Screening of crystals of four elements for a target minimum direct gap

Among 12 crystals of four elements, a crystal with a minimum direct gap of 3.45 eV, within 0.10 eV, is sought. Candidates are calculated one after the other with PBE in GPAW. Below, the candidates are listed together with their mean nearest-neighbour distance, known from earlier calculations.

```
candidate,mean nearest-neighbour distance (Å)
Zn2Pb2Se3S (Pm),2.617
CaHfTa2O8 (P2),1.986
LaAl2BiO6 (R3),2.020
MgZn2CdS4 (Pm),2.395
ZrHfPb2O6 (P4/mmm),2.259
ScAlCdTe4 (I-4),2.707
TiCu2PbSe4 (I-4),2.508
Cs2GaAgCl6 (P-3m1),2.708
KNa2SbBr6 (P4/m),2.944
ZrHfSi2O8 (I-4m2),1.730
YGeSbS4 (I-4m2),2.719
Zr3Hf3Ti2O16 (C2),1.984
```

For crystals of four elements, it is known from earlier results that a larger mean nearest-neighbour distance mostly goes with a smaller minimum direct gap. Candidates are chosen with this in mind. A first calculation was made for YGeSbS4, giving 0.34 eV. To bring the result up, a candidate with a smaller mean nearest-neighbour distance is needed. The next calculation is for Zr3Hf3Ti2O16, with a mean nearest-neighbour distance of 1.984 Å, and gives 3.45 eV. The target of 3.45 eV is met by this crystal, so the search is ended here.